**A target band gap among crystals of space group P-4m2**

Task: among 14 crystals of space group P-4m2, find one whose band gap is 0.806 eV, within 0.100 eV. Candidates are computed one after another. We use HSEsol in VASP 6.6.1. The crystal structures were relaxed beforehand with PBEsol.

The following table shows the mean atomic mass for each candidate. These values are known in advance.

```
candidate	mean atomic mass (u)
Cd2SeS	83.96
Ba2Sr2Zr2SnPbO12	57.51
Mg2SeS	39.91
Li4Ti2SiGeO10	21.34
GaInN2	53.14
In2SbN	91.35
ZrTiO4	33.85
In2SbP	95.59
Pb2TeSe	155.24
InCuSe2	84.08
In2AsP	83.88
InBN2	38.41
NbAlO4	30.65
Al2AsP	39.96
```

We limit the rule to crystals of space group P-4m2. For these, earlier results show that a higher mean atomic mass mostly means a smaller band gap. The next candidate is chosen accordingly.

1. The search begins with InBN2. It gives 1.999 eV.
2. Too high. The next candidate needs a higher mean atomic mass. We take Ba2Sr2Zr2SnPbO12, at 57.51 u. The result is 3.819 eV.
3. The value for Ba2Sr2Zr2SnPbO12 moved further from the target. The tendency with mean atomic mass does not hold here. The search proceeds. To lower the result, the search moves to a higher mean atomic mass: Pb2TeSe, with 155.24 u, gives 0.577 eV.
4. The value falls short of the target. We pick a lower mean atomic mass. In2SbP has 95.59 u and yields 0.360 eV.
5. This result of In2SbP runs against the guide. So the mean atomic mass is not the only thing that counts. We go on with the search. To raise the result, the next crystal has a lower mean atomic mass: InCuSe2, at 84.08 u. Its calculation gives 0.605 eV.
6. The last two results define a straight line. It reaches the target at a mean atomic mass of roughly 74.64 u. The nearest candidate left is In2AsP, at 83.88 u, which gives 0.824 eV.

This crystal is the one we were looking for. The search ends.